How biaxial strain in the (0001) plane controls the maximum atomic spin moment of VSnSe4 (P3m1)

At what biaxial strain in the (0001) plane does the maximum atomic spin moment of VSnSe4 (P3m1) reach 1.23 μB, within 0.01 μB? Calculations with PBE+D3(BJ) in VASP answer this. The choice of settings is fixed. Calculations can be done at -3, -2, -1 and 0 %, and at no other values.

First try: 0 %. This gives 1.31 μB.

Because the first run sat at the end of the range and came out too high, only one side can be searched. -2 % is tried next. It yields 1.23 μB.

This is within the tolerance. The search ends.